**Search over biaxial strain in the (10-10) plane for a target density in BaAlSiH (P3m1)**

Using PBEsol in GPAW, we searched for the biaxial strain in the (10-10) plane that brings the density of BaAlSiH (P3m1) to 3.88 g/cm³, with a tolerance of 0.01 g/cm³. Only the settings 0, +1, +2 and +3 % were available for runs, and no values between them have been computed.

The search opened with a run at 0 %, which gave 3.93 g/cm³. The value obtained so far was too high, and since stretching a crystal usually lowers its density, the search moved to +1 %, which gave 3.87 g/cm³. That is close enough to the target of 3.88 g/cm³, and no further runs were needed.